### Finding the crystal among crystals of space group I4/m with the wanted Debye temperature

Among 12 crystals of space group I4/m, we are looking for a Debye temperature of 297.71 K, within 20.00 K, calculating one candidate after another with MACE-MPA-0 in MACE. Each candidate's mean atomic mass is known in advance, and the list is below.

\begin{tabular}{lr}
\hline
candidate & mean atomic mass (u) \\
\hline
YSc4N5 & 33.9 \\
Sr2TiIrS6 & 60.8 \\
Pd4Mo & 104.3 \\
Hf5CN4 & 96.0 \\
Ca4ZnO5 & 30.6 \\
Ba2NbSnO6 & 58.2 \\
Sc4GaN5 & 32.0 \\
Ba4SrO5 & 71.7 \\
ZnCd4O5 & 59.5 \\
Sr5TeSe4 & 88.2 \\
Ba4PbO5 & 83.7 \\
Ti5CN4 & 30.7 \\
\hline
\end{tabular}

Among crystals of space group I4/m, a higher mean atomic mass has mostly gone with a lower Debye temperature in earlier results, so that is our guide here. The first candidate is YSc4N5, and it gives 804.74 K. To bring the value down to the target, we chose a crystal with a higher mean atomic mass, namely Sr5TeSe4 at 88.2 u. The result is 248.21 K. Drawing a straight line through the two latest results, the target should sit at a mean atomic mass of roughly 83.4 u. Among those left, Ba4PbO5 is nearest at 83.7 u. Its result is 273.59 K. The straight line through the last two results reaches the target at a mean atomic mass of about 79.4 u, so Ba4SrO5, with 71.7 u, is next. It comes out at 305.72 K. That matches the target of 297.71 K, so this crystal is our answer and the search is done.